# Searching crystals that contain hafnium for a target maximum zone-centre phonon frequency without LO shift

Using SevenNet-0 in SevenNet, we calculate the maximum zone-centre phonon frequency without LO shift of 14 crystals that contain hafnium one by one until one reaches 793 cm⁻¹, within 20 cm⁻¹. Earlier calculations give the mean nearest-neighbour distance for every candidate, as listed below.

\begin{tabular}{lr}
\hline
candidate & mean nearest-neighbour distance (Å) \\
\hline
KHf2BiO6 (P4/mmm) & 2.22 \\
Hf3WC4 (R-3m) & 2.27 \\
SrHfRu6Si4 (P6/mmm) & 2.54 \\
HfVWC2 (R3m) & 2.14 \\
Hf4WC5 (R-3m) & 2.28 \\
BaHf2PbO6 (I-42m) & 2.23 \\
HfV3N4 (P4/mmm) & 2.03 \\
HfTa2C3 (P-3m1) & 2.26 \\
HfZnCu2S4 (I-42m) & 2.34 \\
HfTiNb2Si8 (Cm) & 2.53 \\
HfTiSn2O6 (Pmm2) & 2.01 \\
Hf6C5 (C2/m) & 2.24 \\
Hf3C2N (Immm) & 2.29 \\
ZrHfPt6B (P4mm) & 2.48 \\
\hline
\end{tabular}

Earlier data on crystals that contain hafnium show a tendency that helps here. Those with a larger mean nearest-neighbour distance mostly have a lower maximum zone-centre phonon frequency without LO shift, and the next candidate is chosen accordingly.

First calculated is HfVWC2, and the result is 646 cm⁻¹. The result falls short, and the next choice is HfTiSn2O6, whose mean nearest-neighbour distance of 2.01 Å is smaller. It yields 786 cm⁻¹. This crystal meets the target of 793 cm⁻¹, and the search stops after two runs.